Among 11 crystals with the half-Heusler structure, the aim was to find one whose mean nearest-neighbour distance is 2.79 Å, give or take 0.02 Å. Each candidate was calculated in turn with SevenNet-0, using SevenNet 0.13.0. The mean atomic mass of each candidate, which was already available, is shown in the table that follows.

| candidate | mean atomic mass (u) |
|---|---|
| ZrNF | 41.4 |
| ErCuSn | 116.5 |
| AlGaAu | 97.9 |
| HfPtSn | 164.1 |
| AlCuRh | 64.5 |
| HfPdSn | 134.5 |
| KNaSe | 47.0 |
| CeSeO | 78.4 |
| VNiSi | 45.9 |
| TiNiSb | 76.1 |
| AlInHg | 114.1 |

For crystals with the half-Heusler structure, previous results suggest that where the mean atomic mass is higher, the mean nearest-neighbour distance is mostly larger too. I let that guide the search.

The search began with AlGaAu, giving 2.65 Å.

Too low, so I moved to a crystal with a higher mean atomic mass, namely ErCuSn (116.5 u), which gave 2.79 Å.

This crystal fits the target, so no further candidates needed checking.